Sought is the share of In replaced by Al that brings the volume per atom of SrInSn (P6_3/mmc) to 30.32 Å³, to within 0.10 Å³, as calculated with PET-MAD-S 1.6 in UPET 0.3.1. At settings other than 0, 25, 50, 75 and 100 %, no runs are possible.

Run one is made at 100 % and gives 29.00 Å³. Result of the first run: too low, at an extreme setting. That leaves the settings on one side only. Next: 75 %, which gives 29.65 Å³. From the last two runs, a linear estimate gives about 49 %. Of the settings available, 50 % is nearest: 30.29 Å³. Since this lies within the tolerance of the target value, no further runs are needed.